Which of the crystals of space group Pm has the maximum lasting d-shell moment we want?

Here we have 12 crystals of space group Pm, and we look for one with a maximum lasting d-shell moment of 0.7 μB, within 0.1 μB. The maximum lasting d-shell moment is calculated for one candidate at a time with PBEsol+DMFT in w2dynamics. Before these calculations, the crystal structures had been relaxed with a different method, r2SCAN. DMFT describes the paramagnet at 600 K.

From earlier calculations we already know the maximum instantaneous d-shell moment of each candidate. Here they are:

| candidate | max. instantaneous moment of a d shell (μB) |
|---|---|
| ZnGa2In2CuO8 | 0.967 |
| Al7CoNi4Pt2 | 1.344 |
| Al2Ni2Cu3Pt3 | 1.044 |
| MnW3B8 | 2.302 |
| Mg2ZnNiO4 | 1.930 |
| Ta2NbCN2 | 1.607 |
| CoNiPd2Si4 | 1.329 |
| Ni3Cu3Sn2 | 0.956 |
| Ta2RuCN2 | 1.577 |
| Al2Ni2CuAg5 | 1.012 |
| Cr2Pd3Pt5 | 3.949 |
| Al8FeRuOs2 | 1.777 |

To choose well, we use what earlier results show for crystals of space group Pm, namely that a larger maximum instantaneous d-shell moment mostly comes with a larger maximum lasting d-shell moment.

We start with Mg2ZnNiO4. Its maximum lasting d-shell moment comes out as 1.9 μB. To bring the value down, we go to a crystal with a smaller maximum instantaneous d-shell moment: Al2Ni2CuAg5, at 1.012 μB. This gives 0.4 μB. The linear estimate from the last two results is a maximum instantaneous d-shell moment of about 1.196 μB. Among those left, CoNiPd2Si4 is nearest at 1.329 μB, and its result is 0.1 μB. This time the rule of thumb did not work: the result for CoNiPd2Si4 moved away from the target. Other things besides the maximum instantaneous d-shell moment matter, and the search goes on. We are below the target, which points to a larger maximum instantaneous d-shell moment. The next candidate is Al8FeRuOs2, with a maximum instantaneous d-shell moment of 1.777 μB, and it gives 0.7 μB. So this is the crystal we were looking for, and the search stops here after four runs.